## Setting the share of Si replaced by Sn to reach a chosen density in SiO2 (Fd-3m)

We want to find the share of Si replaced by Sn at which the density of SiO2 (Fd-3m) reaches 2.843 g/cm³, within 0.040 g/cm³. We answer this with calculations using HSE06 in VASP 6.6.1. Only the following settings are possible for the runs: 0, 25, 75 and 100 %.

At 100 %, the first run gives 2.932 g/cm³.

The search started at one end of the range, and the result was too high. That leaves only the settings on one side. I chose 75 % for the next run. The result was 2.829 g/cm³.

This is within the tolerance of the target, so the search ends.